This entry searches 14 crystals of three elements for one with an effective hole mass of 1.07 mₑ, allowing 0.09 mₑ. I calculate candidates in turn with LDA, using GPAW 26.7.0. The structures used here come from earlier relaxations with PBE+D3(BJ). For each candidate, the table below lists the band gap from earlier calculations.

```json
[
  {"candidate": "Sn3PbI8", "structure": "P-3m1", "band gap (eV)": 1.64},
  {"candidate": "MgZnBr4", "structure": "P2/m", "band gap (eV)": 3.04},
  {"candidate": "MgZnCl4", "structure": "P2/m", "band gap (eV)": 4.05},
  {"candidate": "W2TeSe3", "structure": "C2/m", "band gap (eV)": 0.70},
  {"candidate": "Mg2ZnCl6", "structure": "C2/m", "band gap (eV)": 4.41},
  {"candidate": "B2PN", "structure": "P-6m2", "band gap (eV)": 0.33},
  {"candidate": "W4Se3S5", "structure": "P3m1", "band gap (eV)": 0.57},
  {"candidate": "CdPb2I6", "structure": "P3m1", "band gap (eV)": 1.77},
  {"candidate": "WMoO4", "structure": "P-6m2", "band gap (eV)": 0.43},
  {"candidate": "WSeS", "structure": "R3m", "band gap (eV)": 0.76},
  {"candidate": "Sn3Se5S", "structure": "P3m1", "band gap (eV)": 0.32},
  {"candidate": "Si3As2O9", "structure": "P6_3/m", "band gap (eV)": 4.61},
  {"candidate": "Sc2SeS2", "structure": "P-3m1", "band gap (eV)": 1.02},
  {"candidate": "Be4I5Br3", "structure": "P1", "band gap (eV)": 4.12}
]
```

Among crystals of three elements, the band gap and the effective hole mass have mostly risen together in earlier results: where the band gap is larger, the effective hole mass is usually larger. The search uses this as a guide.

Starting with WMoO4, the effective hole mass is 0.47 mₑ.

Too low, so I pick Sn3PbI8, whose band gap is larger at 1.64 eV. Its result is 0.56 mₑ.

The value falls short, so I move to MgZnBr4, where the band gap is larger (3.04 eV). It gives 1.09 mₑ.

That matches the target of 1.07 mₑ, and the search stops after three runs.